Which of 9 crystals of space group Cm has a minimum direct gap of 0.7 eV, within 0.1 eV? Candidates are calculated one at a time with PBEsol using the unnamed plane-wave code. Previously calculated values of the formation energy are shown below. Each row is one candidate.

```
candidate,formation energy (eV/atom)
Sc3AlBN5,-1.390
Sc2NbSbO8,-2.727
Zn2PbTe2Se,-0.329
La2TaSbO8,-2.843
YScTa2O8,-3.193
AlGa2BiO6,-1.914
Si3Ge2,0.011
Y2ScBN4,-1.277
CaMg2ZnCd2Se6,-0.968
```

Candidates are chosen with one trend in mind. In earlier results for crystals of space group Cm, those with a higher formation energy mostly show a smaller minimum direct gap.

1. The first crystal tried is Sc2NbSbO8, with a minimum direct gap of 3.5 eV.
2. The last result is too high. A higher formation energy should help, so Zn2PbTe2Se (−0.329 eV/atom) is calculated. It gives 0.9 eV.
3. The last two results, joined by a straight line, suggest a formation energy of about −0.145 eV/atom. Si3Ge2 is nearest among those left, at 0.011 eV/atom. It gives 0.7 eV.

This crystal meets the target. No further candidates were checked.